## Matching a set formation energy: survey of crystals that contain titanium

The task is to find which of 11 crystals that contain titanium has a formation energy of −0.882 eV/atom, to within 0.100 eV/atom. The formation energy is calculated for one candidate at a time with PBE in CP2K 2026.2.

For guidance, the mean atomic mass of each candidate, already known, is tabulated below.

```
candidate	structure	mean atomic mass (u)
Ti6PdIr	P-6m2	73.2
TiAl2Pd3	P-3m1	70.2
Ti3Nb3SnSb	R3	82.8
Ba2SrTi3O9	Pmm2	43.3
HfTiCo4Ge4	Cmmm	75.3
TiAlCu	P3m1	46.1
CaSc2TiO6	R3	27.4
TiCrS4	Cmmm	38.0
Hf2Ti3C2N3	R3m	56.7
TiO2	P6_3/mmc	26.6
Ba2TiTaO6	Fm-3m	59.9
```

Earlier results for crystals that contain titanium show that those with a higher mean atomic mass mostly have a higher formation energy. This guides the choice of candidates.

Starting with TiO2, the formation energy comes out at −3.005 eV/atom. This is below the target, so a crystal with a higher mean atomic mass was chosen next: Hf2Ti3C2N3, whose mean atomic mass is 56.7 u. It gives −1.444 eV/atom. The straight line through the two latest results meets the target at a mean atomic mass of about 67.5 u. Among the remaining crystals TiAl2Pd3, with 70.2 u, is closest, and its result is −0.796 eV/atom. This crystal fits the target, and the search stops here.